The target is a minimum direct gap of 0.551 eV, within 0.100 eV. The candidates are 10 crystals of space group R3m. Each run uses r2SCAN+rVV10 in the unnamed plane-wave code on one candidate.

Previous calculations provide the volume per atom of all candidates. The table below lists them.

```
candidate   volume per atom (Å³)
TaSbC2                    18.749
ZnCdO2                    13.728
InS                       26.318
ZnInAsTe                  28.183
GeBiSbTe4                 31.849
InGaZnO4                  11.553
GaInAs2                   25.302
Al3GaInAs5                23.707
Sc2O3                     12.160
Si6GeC7                   10.520
```

For crystals of space group R3m, earlier results link volume per atom and minimum direct gap. A higher value of one mostly comes with a lower value of the other. The choice of candidates follows this. Candidate 1 is InGaZnO4, with a minimum direct gap of 1.742 eV. The value is above the target. The next candidate should have a larger volume per atom. Al3GaInAs5 has 23.707 Å³, and it gives 0.958 eV. The last two results define a straight line. It reaches the target at a volume per atom of about 30.017 Å³. GeBiSbTe4 is nearest among those left, at 31.849 Å³, and it gives 0.392 eV. By a straight line through the last two points, the target lies near a volume per atom of 29.562 Å³. Of the candidates left, ZnInAsTe is closest, with 28.183 Å³. It yields 0.658 eV. The search ends without a match. The results so far place the wanted volume per atom between 28.183 Å³ and 31.849 Å³. None of the untried candidates has a volume per atom in that range. The closest result is that of ZnInAsTe, at 0.658 eV. The search used four runs in total.